I searched for the share of Ni replaced by Pt at which the calculated formation energy of Ni2SiGe (P2_1/m) equals -0.445 eV/atom within 0.008 eV/atom. All runs used PBE in VASP 6.6.1. Only a fixed set of settings could be run, namely 0, 25, 50, 75 and 100 %.

I began at 0 %, which gave -0.401 eV/atom. At the extreme setting used first, the result came out too high. This left settings on one side only, and the following run, at 25 %, gave -0.444 eV/atom. The result meets the target of -0.445 eV/atom within the tolerance, which ended the search after two runs.